Calculations with HSE06 in VASP are used to find out at which share of Be replaced by Mn the lattice parameter a of BeSe (zinc blende) equals 5.36 Å, within 0.04 Å. Only the following settings are available for runs: 0, 25, 75 and 100 %.

At 75 %, the starting point, the result is 5.75 Å. The first value lies above the target. To learn which way to move, we add a run at 25 %, giving 5.35 Å. Since this is within the tolerance, the search is finished after two runs.